Using PET-OMat-S in UPET, we look for the biaxial strain in the (001) plane at which the density of FeCoB2 (Pmn2_1) equals 7.03 g/cm³ to within 0.01 g/cm³. Keep in mind that calculations are available only at 0, +1, +2 and +3 %, so the answer has to be one of these settings.

Starting at 0 %, we find 7.20 g/cm³. So far the result is too high. Recall that stretching a crystal usually lowers its density. Following that, we try +1 % next and obtain 7.12 g/cm³.

A straight line through the last two runs reaches the target at about +2.1 %. The nearest available setting is +2 %, which gives 7.03 g/cm³. This is within the tolerance, so the search stops here.